Identifying a crystal with a specified surface energy among films that contain silver

This section searches 14 films that contain silver for a surface energy of 1.27 J/m², with a tolerance of 0.04 J/m². The surface energy of each candidate is computed in turn with GPAW at the PBEsol level. Values of the mean nearest-neighbour distance from earlier calculations are available for the candidates and are summarised below.

| candidate | crystal structure | film | mean nearest-neighbour distance (Å) |
|---|---|---|---|
| Al6Ag(100) | C2/m | 4.3 Å | 2.7201 |
| Ag3Pt(111) | Cu3Au type | 4.6 Å | 2.7594 |
| AgBiS2(11-20) | R-3m | 8.0 Å | 2.4692 |
| Mn2AgPdAs2(001) | P-4m2 | 6.5 Å | 2.7232 |
| AgBiSCl2(100) | Cmcm | 8.0 Å | 2.5724 |
| Ba2Ag2CS(11-20) | P-6m2 | 4.3 Å | 2.3435 |
| Ag3Pd(11-20) | P-6m2 | 7.1 Å | 2.7271 |
| Li2AgSn2(001) | I4_1/amd | 14.9 Å | 2.7280 |
| SrAg2As2(100) | P4/nmm | 8.8 Å | 2.7365 |
| LiAgCl2(11-20) | R3m | 8.0 Å | 2.3611 |
| Cs2InAgF6(110) | Fm-3m | 6.4 Å | 2.2782 |
| ScAg(110) | CsCl type | 14.4 Å | 2.8519 |
| AgBi2S3Br(010) | P2_1/m | 8.0 Å | 2.5553 |
| AgInTe2(11-20) | R3m | 6.6 Å | 2.7679 |

Among films that contain silver, a larger mean nearest-neighbour distance has mostly gone together with a higher surface energy in earlier results, and the choice was made accordingly.

Starting with AgBi2S3Br(010), the calculated surface energy is 0.37 J/m².

Since the value is too low, the next candidate should have a larger mean nearest-neighbour distance. ScAg(110) (2.8519 Å) is chosen and gives 1.28 J/m².

The search ends here, as this crystal fits the target. In total, two runs were made.